## Finding the pressure that gives Ni3PtSi4 (Pm) a chosen lattice parameter c

We look for the pressure that brings the lattice parameter c of Ni3PtSi4 (Pm) to 5.725 Å, within 0.005 Å, using PBE calculations in GPAW 26.7.0. The accessible settings are limited to 0, 2.5, 5 and 7.5 GPa.

A first run at 0 GPa yields 5.761 Å. So far the value is too high, and pressure usually shortens the lattice parameters. Hence the next run uses 2.5 GPa. Result: 5.726 Å. The target is met at 2.5 GPa (5.726 Å) after two runs.